The task is to determine the strain along [001] under uniaxial stress that brings the transverse strain of Pd2Pt2Si3Ge (Pm) to 1.1 % within 0.1 %. All runs use PBEsol in VASP. Only the settings -3, -1.5, +1.5 and +3 % can be run.

Starting at +1.5 %, the calculation gives -0.5 %.

A crystal that is stretched in one direction usually shrinks across it. With the value too low, this points to -3 % as the next setting. Result: 1.1 %. The target of 1.1 % is met within tolerance, and the search stops here.